# Which thickness of a film with (110) faces gives RbKAu2 (Heusler) the wanted minimum direct gap

At which thickness of a film with (110) faces does the minimum direct gap of RbKAu2 (Heusler) reach 1.194 eV, within 0.030 eV? We answer this with HSE06 calculations in VASP 6.6.1. The crystal structures were relaxed beforehand with PBE. Runs are restricted to 5.8, 8.7, 11.6 and 14.5 Å, and no other settings can be requested.

We start at 5.8 Å and obtain 1.382 eV.

11.6 Å is tried next and gives 0.915 eV. It was the only direction left, because the first run used an extreme setting and its value was too high.

The target lies between the results at 5.8 Å and 11.6 Å, so the next run is at 8.7 Å. It gives 1.194 eV.

That is close enough to the target of 1.194 eV, and no further runs are needed.